Thickness of a film with (010) faces needed for a chosen surface energy in TaVO5 (P2_1/m)

I look for the thickness of a film with (010) faces that gives TaVO5 (P2_1/m) a surface energy of 0.642 J/m², within 0.010 J/m². Method: r2SCAN, run in the unnamed plane-wave code. The available settings are 3.7, 5.6, 7.5 and 9.3 Å, and nothing in between.

I start at 9.3 Å. It gives 0.802 J/m². Since the first run sat at an extreme setting and gave too high a value, only one direction is left to search. The next run used 7.5 Å. It gave 0.646 J/m². That meets the target of 0.642 J/m², and I end the search.